Which of the 12 crystals that contain selenium has a band gap within 0.10 eV of 0.77 eV? I calculated the candidates in turn with G0W0@PBE, using ABINIT 10.8.3. Before these calculations, the structures were relaxed with a different method, PBE.

Below, the candidates are listed with their mean atomic mass, known in advance.

```
candidate   structure  mean atomic mass (u)
Cd3SeS2          P3m1                 80.05
ZrHfSe4         P-4m2                 97.60
ZnBeSe2          P3m1                 58.08
BeCd2SeS2        P3m1                 62.82
CaSe        rock salt                 59.52
MgCd2TeSe2       P3m1                 89.11
Zn2SeS          P-4m2                 60.45
MgZnSe2         P-4m2                 61.91
MgZnSeS          Pmm2                 50.18
CdSe         wurtzite                 95.69
Cd3Te2Se         P3m1                111.90
CsNaSe         P4/nmm                 78.29
```

The choice of the next candidate is guided by earlier results for crystals that contain selenium, in which a higher mean atomic mass mostly coincided with a smaller band gap.

For the first candidate, ZnBeSe2, the band gap comes out as 3.11 eV. Since the result is above the target, I chose a crystal with a higher mean atomic mass, namely ZrHfSe4 (97.60 u), which gave 0.77 eV. That matches the target of 0.77 eV, so this crystal is the one looked for.